Aim: find the share of Te replaced by S at which Bi5SbTe9 (Cm) has a maximum zone-centre vibration frequency of 203.17 cm⁻¹, within 4.00 cm⁻¹. The runs use MACE-MPA-0+D3(BJ) in MACE. The set-up allows 11.1, 55.6, 77.8 and 100 % only, so any answer has to come from one of these.

At 77.8 % the calculation returns 263.89 cm⁻¹. Too high so far. A second run at 55.6 % is needed to see which way to move. Result: 247.11 cm⁻¹. Going the right way, though not yet far enough. At 11.1 % the result is 202.34 cm⁻¹. This meets the target of 203.17 cm⁻¹ to within the tolerance, and the search ends. For the record, interpolation gives about 11.9 % as the setting for exactly 203.17 cm⁻¹.

The runs above are tabulated here in the sequence they were done.

| share replaced (%) | max. vibration at Γ (cm⁻¹) |
|---|---|
| 77.8 | 263.89 |
| 55.6 | 247.11 |
| 11.1 | 202.34 |